Dependence of the strain normal to the plane of BaTiO3 (P4mm) on biaxial strain in the (100) plane

This section locates, by PBE calculations in SIESTA, the biaxial strain in the (100) plane for which the strain normal to the plane of BaTiO3 (P4mm) equals -1.06 % within 0.10 %. Calculations are available only at -1.5, -0.75, +0.75 and +1.5 %.

At -0.75 %, the first calculation yields 0.51 %. It is known that a crystal that is stretched in a plane usually gets thinner across it. As the result was too high, the search moved to +0.75 % and obtained -0.51 %. A straight line through the two most recent points meets the target near +1.56 %. The run at +1.5 %, the nearest possible setting, yields -1.00 %. With this, the search for -1.06 % is complete after three runs.

The runs described above are listed below in the order in which they were made.

```
strain (%),normal strain (%)
-0.75,0.51
0.75,-0.51
1.5,-1.00
```